## Screening crystals that contain magnesium for a set value of effective electron mass

The task is to find, among 10 crystals that contain magnesium, one with an effective electron mass of 0.23 mₑ within 0.01 mₑ. The effective electron mass is calculated with r2SCAN in VASP 6.6.1, candidate by candidate.

The table lists the minimum direct gap of each candidate as obtained in earlier calculations.

| candidate | minimum direct gap (eV) |
|---|---|
| SrMgS2 (P4/mmm) | 2.249 |
| MgCdSnS3 (P3m1) | 1.544 |
| MgZrAl2O6 (R32) | 4.372 |
| Mg4ZnHgAs4 (P3m1) | 0.539 |
| MgZn2Te2Se (Cm) | 1.467 |
| Mg3Hg2Se5 (I-4m2) | 0.969 |
| MgS (rock salt) | 4.665 |
| MgCd2S3 (Imm2) | 2.239 |
| MgZrO3 (P4mm) | 3.237 |
| MgZn4CdO6 (Cm) | 1.112 |

The choice is guided by earlier results for crystals that contain magnesium: there, a larger minimum direct gap mostly means a larger effective electron mass.

1. MgZn4CdO6 comes first and gives 0.19 mₑ.
2. The value falls short, so we choose a larger minimum direct gap. MgZn2Te2Se, with 1.467 eV, gives 0.17 mₑ.
3. MgZn2Te2Se goes against the expected trend and lands further from the target, so more than minimum direct gap matters here. The search continues. Since the value is too low, we pick MgCd2S3, whose minimum direct gap is larger at 2.239 eV. The result is 0.21 mₑ.
4. A straight line through the last two results meets the target at a minimum direct gap of about 2.625 eV, so we calculate SrMgS2, the nearest remaining at 2.249 eV, and get 0.23 mₑ.

SrMgS2 meets the target with 0.23 mₑ, after four runs.